I search for the pressure at which the elastic constant C12 of CuI (zinc blende) comes to 48.2 GPa, accepting a deviation of 0.5 GPa. Each run is a PBEsol calculation in VASP. For the calculations, I am limited to 0, 0.5, 1 and 2 GPa.

At 0 GPa I obtain 43.4 GPa. Starting from the extreme setting gave a value that is too low, so I move inward to 0.5 GPa. The result is 45.8 GPa. A straight line through the last two runs reaches the target at about 1.00 GPa. The nearest available setting is 1 GPa, which gives 48.2 GPa. That is close enough to the target of 48.2 GPa, and I stop.